## Finding a crystal with a target Debye temperature among crystals of space group P4/mmm

The task: among 13 crystals of space group P4/mmm, find one with a Debye temperature of 565.48 K, within 10.00 K. Each candidate takes a SevenNet-0 calculation in SevenNet, run one after another. We start from the mean nearest-neighbour distance values of the candidates, which come from earlier calculations:

```
candidate	mean nearest-neighbour distance (Å)
BeNiPt2	2.563
Sr3MgO4	2.322
Ba2LiScO4	2.157
LaLuAl2O6	2.010
TaNbCo2	2.608
Ba3ZrSn2O9	2.269
TaRhRu2	2.754
Ca2NbSnO6	2.200
Mg6Cd2CN	2.380
Mg2ZrTiO6	2.088
MgZrAl2O6	1.973
Ba2Zr3PbO9	2.289
LaGa2BiO6	2.114
```

For crystals of space group P4/mmm, earlier results suggest that the Debye temperature is mostly lower when the mean nearest-neighbour distance is larger. We let this guide the search. First comes Ba2Zr3PbO9: 465.18 K. Too low. We pick a crystal with a smaller mean nearest-neighbour distance, Ba2LiScO4 (2.157 Å), and get 368.63 K. The rule of thumb fails for Ba2LiScO4: its result moved away from the target. The mean nearest-neighbour distance is not the whole story, so we go on. Since the value is too low, the next candidate has a smaller mean nearest-neighbour distance: MgZrAl2O6 with 1.973 Å, giving 750.69 K. From the last two results, a linear estimate gives a mean nearest-neighbour distance of about 2.062 Å. We take Mg2ZrTiO6, the nearest remaining crystal at 2.088 Å, and get 571.82 K. This is the crystal we were looking for.